Biaxial strain in the (001) plane needed for a chosen volume per atom in ReMoTe2S2 (Imm2)

For ReMoTe2S2 (Imm2), we look for the biaxial strain in the (001) plane that brings the volume per atom to 21.525 Å³, to within 0.010 Å³, using PBEsol calculations in VASP. Runs can be done only at -1.2, 0, +1.2 and +2.4 %, and at no other settings.

At 0 %, the first result is 21.333 Å³. The value so far is too low. Since stretching a crystal usually gives it more volume, the next run uses +1.2 %, which gives 21.525 Å³. Close enough to 21.525 Å³, so no further runs are needed.